**Tuning the minimum direct gap of ZrHfTiGeO8 (I-4) by biaxial strain in the (001) plane**

The aim is to find the biaxial strain in the (001) plane at which ZrHfTiGeO8 (I-4) has a minimum direct gap of 3.29 eV, to within 0.02 eV. Calculations were carried out with PBEsol in VASP 6.6.1. The setting may take the values 0, +0.8, +1.6 and +2.4 % and no others.

A first calculation at +2.4 % gives a value of 3.17 eV.

The value from the first run, taken at an end of the range, was too low. Since the search cannot go further in that direction, it proceeds to +1.6 %, where the value is 3.28 eV. As this lies within the tolerance around the target value, 3.29 eV, the search stops here after two runs.